Finding the thickness of a film with (11-20) faces at which MgZnO2 (P3m1) reaches a set electron affinity

This search looks for the thickness of a film with (11-20) faces at which the electron affinity of MgZnO2 (P3m1) equals 3.206 eV within 0.008 eV. Each run is an r2SCAN calculation in VASP 6.6.1. The available settings are 4.9, 6.5, 8.2 and 9.8 Å. I cannot run the calculation at any other value.

At 9.8 Å, the first calculation yields 3.291 eV. Because the first run, at the end of the range, gave a value that was too high, I could only move in one direction. I chose 6.5 Å and obtained 3.209 eV. This result is close enough to the target of 3.206 eV, and I end the search after two runs.